Which of 16 crystals that contain selenium has an elastic constant C11 of 48.77 GPa, within 4.00 GPa? To answer this, we calculate the elastic constant C11 of one candidate after another with MACE-MPA-0+D3(BJ) in MACE. The volume per atom of each candidate is known from earlier calculations and is listed in the following table.

| candidate | structure | volume per atom (Å³) |
|---|---|---|
| In2TeSe | P6_3mc | 32.713 |
| Cs5SeCl3 | P-62m | 55.151 |
| Mg2Cd4Te3Se3 | P3m1 | 31.173 |
| Al3GaSe6 | R3 | 20.409 |
| Sc2Te2Se | R3m | 26.636 |
| Mg3Zn2Se5 | I4/mmm | 19.345 |
| AlGaSeS | P3m1 | 23.308 |
| LiGaSe2 | I-42d | 22.819 |
| BaSe | rock salt | 35.943 |
| Al3Ga5Se8 | P3m1 | 24.744 |
| CdSe | wurtzite | 28.963 |
| Zn2Cd2TeSe3 | R3m | 27.152 |
| NbAg3Te3Se | R3m | 30.443 |
| Sn4SeS7 | P3m1 | 22.593 |
| ZrHf2Se5S | P3m1 | 23.819 |
| Al2SeS | P3m1 | 23.435 |

The choice is guided by a tendency seen in earlier results for crystals that contain selenium: a larger volume per atom mostly goes with a lower elastic constant C11.

1. For Mg2Cd4Te3Se3, the first candidate, the elastic constant C11 is found to be 59.16 GPa.
2. This is too high, so a crystal with a larger volume per atom is taken next: In2TeSe, with a volume per atom of 32.713 Å³. It gives 49.79 GPa.

This meets the requirement, and the search is complete after two runs.